# Screening crystals that contain copper for a specified maximum zone-centre phonon frequency without LO shift

Target: a maximum zone-centre phonon frequency without LO shift of 414 cm⁻¹ ± 10 cm⁻¹. Candidates: 15 crystals that contain copper. Method: PET-MAD-S 1.6, UPET, one candidate per run. The table below lists the mean nearest-neighbour distance of each candidate, taken from earlier calculations.

\begin{tabular}{lrr}
\hline
candidate & structure & mean nearest-neighbour distance (Å) \\
\hline
Cu2AgSn & F-43m & 2.74 \\
LuMgCuAs2 & P3m1 & 2.58 \\
CuAu2Sn3 & P6\_3/mcm & 2.71 \\
CuAg5Sb2 & Pm & 2.89 \\
CuAuPt2 & Heusler & 2.70 \\
Cu2AgAu3Sn2 & Pm & 2.68 \\
CuAuPdSn2 & P3m1 & 2.69 \\
Cu2PtO4 & I4\_1/a & 1.88 \\
CuSbF4 & Cmmm & 2.16 \\
Al4CuW & Cmme & 2.57 \\
Na2CuBiF6 & P4/mmm & 2.26 \\
CuAgSn & R3m & 2.69 \\
Cu2AgSn & R3m & 2.63 \\
InCu2Au & P-3m1 & 2.67 \\
Ga2CuAuS4 & I-4 & 2.32 \\
\hline
\end{tabular}

Among crystals that contain copper, earlier calculations indicate that a larger mean nearest-neighbour distance usually goes with a lower maximum zone-centre phonon frequency without LO shift, and the search is guided accordingly. First to be calculated is CuAuPt2, with 160 cm⁻¹. The result falls short of the target. The next candidate therefore has a smaller mean nearest-neighbour distance: Na2CuBiF6 (2.26 Å), which gives 378 cm⁻¹. Estimate (straight line through the last two results): mean nearest-neighbour distance about 2.19 Å. Nearest remaining: CuSbF4 (2.16 Å). Result: 413 cm⁻¹. This is the crystal that was sought, and the search ends.